The question for this part of the work was which of 16 films with (010) faces reaches a net spin moment per atom of 1.05 μB, within 0.08 μB. We answered it with PBE calculations in SIESTA, one candidate after another. Structural relaxation had already been carried out with PBEsol before these values were calculated.

The table below lists the density of states near the Fermi level of the candidates, taken from calculations carried out earlier.

```
candidate	crystal structure	film	DOS within 0.2 eV of the Fermi level (states/eV per atom)
FeCoNi(010)	Imm2	8.8 Å	1.138
AlFeCo2(010)	–	8 Å, Al at the surface	0.903
MnFeP2(010)	Pmn2_1	15.5 Å	0.708
Mn2Fe3Ni5B10(010)	–	7 Å, Mn at the surface	0.539
FeCo(010)	–	8 Å, Fe at the surface	0.868
NbVO4(010)	P2_1/c	7.1 Å	0.541
TaCrO4(010)	Cmmm	13.1 Å	0.115
Co2Pd4Si3(010)	Amm2	20.6 Å	0.607
FeCo2Ru(010)	–	8 Å, Ru at the surface	1.255
MnFeCo2(010)	Imm2	8.0 Å	0.938
Mn3AuPd2(010)	Cmmm	12.0 Å	0.602
CoNiB(010)	Ima2	7.4 Å	0.961
CoNiCu(010)	Imm2	8.8 Å	1.157
TiNbO4(010)	Pnc2	7.0 Å	0.420
FeCoB(010)	Ima2	10.0 Å	0.804
TiVO4(010)	Pc	13.7 Å	0.291
```

Among films with (010) faces, a higher density of states near the Fermi level has generally gone together with a larger net spin moment per atom in earlier results, so the search was steered accordingly. The first candidate was NbVO4(010), whose net spin moment per atom came out as 0.28 μB. This is too low, so we turned next to a crystal with a higher density of states near the Fermi level, namely FeCo(010), whose density of states near the Fermi level is 0.868 states/eV per atom. It gave 2.24 μB. The last two results, joined by a straight line, suggest a density of states near the Fermi level of about 0.669 states/eV per atom. The nearest remaining candidate is MnFeP2(010) (0.708 states/eV per atom), for which we found 0.43 μB. Drawing a straight line through the two most recent results points to a density of states near the Fermi level of roughly 0.763 states/eV per atom. Among the candidates left, FeCoB(010) lies closest, at 0.804 states/eV per atom, and its calculation returned 1.08 μB. This is the crystal that was sought, so the search ended here after four runs.